Using VASP 6.6.1 with r2SCAN, candidates from 13 crystals of space group P6/mmm are calculated one by one until one has a density of 4.2 g/cm³ within 0.4 g/cm³.

Already known for every candidate is its mean atomic mass, given here.

```
candidate	mean atomic mass (u)
MgCo6Ge6	62.59
YIr5	175.00
LuCo5	78.27
ScB2	22.19
CdN2	46.81
HfBe2	65.50
YAg2	101.55
ScNbB4	30.18
MgB2	15.31
NaPt3B	123.81
CaZn3Cu2	60.55
WSi2	80.00
YSc3B8	25.85
```

Guiding the choice is a trend from earlier results for crystals of space group P6/mmm: those with a higher mean atomic mass mostly have a higher density. With NaPt3B as the starting point, the result is 13.9 g/cm³. That is too high, so a crystal with a lower mean atomic mass is next: MgB2, whose mean atomic mass is 15.31 u. It gives 2.7 g/cm³. From the last two results, a straight line points to a mean atomic mass near 29.84 u. Running ScNbB4, at 30.18 u, gives 5.3 g/cm³. Drawing a straight line through the last two points suggests a mean atomic mass of roughly 23.89 u, so ScB2 (22.19 u) is next. It gives 3.6 g/cm³. Too low. Turning to a higher mean atomic mass, the next candidate is YSc3B8 (25.85 u), which gives 4.0 g/cm³. The search ends here, after five runs: this crystal meets the target, 4.2 g/cm³.